Using PBE in VASP 6.6.1, we searched for the pressure giving a lattice parameter c of 15.7045 Å for MgZn4CuO6 (P3m1), to within 0.0200 Å. The available runs covered 0, 2, 4 and 8 GPa and no other settings.

A first run at 0 GPa gave 15.8073 Å.

2 GPa came next and gave 15.7182 Å. It was chosen because the value had been too high and pressure usually shortens the lattice parameters.

That result lay close enough to the target of 15.7045 Å, so no further runs were made.